**Search among crystals of space group R-3c for a specified elastic constant C33**

Among 14 crystals of space group R-3c, a crystal with an elastic constant C33 of 130.6 GPa ± 6.0 GPa is sought. Candidates are calculated one after another using UPET at the PET-OMat-S level. Earlier calculations provide the mean nearest-neighbour distance for every candidate, as shown below.

```json
[
  {"candidate": "Al5Ru", "mean nearest-neighbour distance (Å)": 2.7258},
  {"candidate": "InBO3", "mean nearest-neighbour distance (Å)": 1.5499},
  {"candidate": "Al2Se3", "mean nearest-neighbour distance (Å)": 2.5513},
  {"candidate": "AlBO3", "mean nearest-neighbour distance (Å)": 1.4997},
  {"candidate": "ScBO3", "mean nearest-neighbour distance (Å)": 1.5396},
  {"candidate": "Ru2O3", "mean nearest-neighbour distance (Å)": 2.0497},
  {"candidate": "Ga2S3", "mean nearest-neighbour distance (Å)": 2.4185},
  {"candidate": "CrAl5", "mean nearest-neighbour distance (Å)": 2.6877},
  {"candidate": "Al5Cu", "mean nearest-neighbour distance (Å)": 2.7679},
  {"candidate": "Pd2RuBi3", "mean nearest-neighbour distance (Å)": 2.7934},
  {"candidate": "Al5Co", "mean nearest-neighbour distance (Å)": 2.7062},
  {"candidate": "Cu2Br3", "mean nearest-neighbour distance (Å)": 2.6002},
  {"candidate": "In2S3", "mean nearest-neighbour distance (Å)": 2.5944},
  {"candidate": "GaBO3", "mean nearest-neighbour distance (Å)": 1.5141}
]
```

For crystals of space group R-3c, earlier results indicate that the elastic constant C33 is mostly lower where the mean nearest-neighbour distance is larger. The candidates are chosen on this basis. A first calculation for In2S3 gave an elastic constant C33 of 101.2 GPa. As the last result is too low, Ga2S3, with a smaller mean nearest-neighbour distance (2.4185 Å), was calculated next and gave 136.2 GPa. This crystal reproduces 130.6 GPa within the tolerance and is therefore the one that was looked for.